Search over pressure for a set volume per atom in HfN (rock salt)

At what pressure does the volume per atom of HfN (rock salt) reach 10.60 Å³, within 0.05 Å³? Calculations with r2SCAN in the unnamed plane-wave code answer this. The choice of setting is limited to -2, 0, 0.9, 4.5 and 30 GPa.

Starting at 4.5 GPa gives a value of 11.41 Å³.

The last result was too high. The choice of the next setting follows from the fact that pressure lowers the volume per atom. That setting is 30 GPa. It yields 10.61 Å³. This is within the tolerance of the target. The search ends.